This search goes through 11 crystals that contain cadmium to find one with a heat capacity at 300 K of 23.84 J/(K·mol of atoms), within 0.20 J/(K·mol of atoms). The heat capacity at 300 K is calculated for one candidate at a time, using PBEsol in VASP 6.6.1.

For each candidate, the volume per atom is already known from earlier calculations:

```
candidate  structure  volume per atom (Å³)
BeCdSeS         P3m1                20.549
ZnCdO2         P-4m2                13.894
Cd2SnS3        P-3m1                21.026
MgCdSe2         R-3m                21.380
Cd4SeS3        P-43m                25.624
CdPbTeSe         R3m                27.606
Zn2CdS3         P3m1                20.995
Cd2HgSe3       I-4m2                28.517
ZnCd2S3         Imm2                22.793
CdSnF6           R-3                15.340
MgCdGe2O6         R3                10.558
```

For crystals that contain cadmium, earlier results suggest that the volume per atom and the heat capacity at 300 K tend to rise together: a larger volume per atom mostly means a higher heat capacity at 300 K. That guides which candidate to try.

Our first calculation is for BeCdSeS. The result is 22.33 J/(K·mol of atoms). To bring the value up, we choose a crystal with a larger volume per atom, namely Cd4SeS3 (25.624 Å³). The result is 23.42 J/(K·mol of atoms). A straight line through the last two results puts the target at a volume per atom of about 27.580 Å³. Of the candidates left, CdPbTeSe comes nearest (27.606 Å³), and it gives 25.53 J/(K·mol of atoms). The search ends here. From the numbers so far and the rule guiding the search, the crystal we want needs a volume per atom somewhere between 25.624 Å³ and 27.606 Å³. None of the candidates still untested falls in that range, so we are stopping. The best we saw was Cd4SeS3, with 23.42 J/(K·mol of atoms).